CdS (zinc blende): control of the minimum direct gap by variation of the thickness of a film with (110) faces

The aim is to identify the thickness of a film with (110) faces for which the minimum direct gap of CdS (zinc blende) equals 1.314 eV to within 0.020 eV. This is addressed by calculations with GPAW at the PBE level. Runs are possible at 6.3, 10.5, 14.6 and 18.8 Å only, and no other settings were considered.

The first calculation, at 14.6 Å, gives 1.414 eV. A second run is required because the first value lies above the target and a single point does not indicate the direction. At 18.8 Å, 1.326 eV is obtained. This result meets the target within the tolerance. The search was accordingly concluded, two runs having been made in all.